**A crystal with a set density of states near the Fermi level, sought among crystals of space group P6_3/mmc**

Using rSCAN in GPAW, we calculate the density of states near the Fermi level of one candidate after another from 11 crystals of space group P6_3/mmc until one comes within 0.020 states/eV per atom of 0.279 states/eV per atom. The calculations use structures that had previously been relaxed with PBEsol. The table below gives the mean atomic mass of each candidate, which is known in advance.

| candidate | mean atomic mass (u) |
|---|---|
| Au | 196.97 |
| Pd | 106.42 |
| NiIrGe | 107.85 |
| Li2CuAs | 38.09 |
| Li2CuP | 27.10 |
| Pt2Si3 | 94.88 |
| AgPbB | 108.63 |
| AgSiB | 48.92 |
| Ag | 107.87 |
| Li2CuSb | 49.80 |
| Pd2Ge | 95.16 |

Earlier results for crystals of space group P6_3/mmc show that those with a higher mean atomic mass mostly have a higher density of states near the Fermi level. This guides the choice of the next candidate. Starting with AgPbB, we obtain a density of states near the Fermi level of 0.188 states/eV per atom. That is too low, so the next candidate is a crystal with a higher mean atomic mass: Au, whose mean atomic mass is 196.97 u. It gives 0.270 states/eV per atom. Since this agrees with 0.279 states/eV per atom, the crystal sought has been found, after two runs.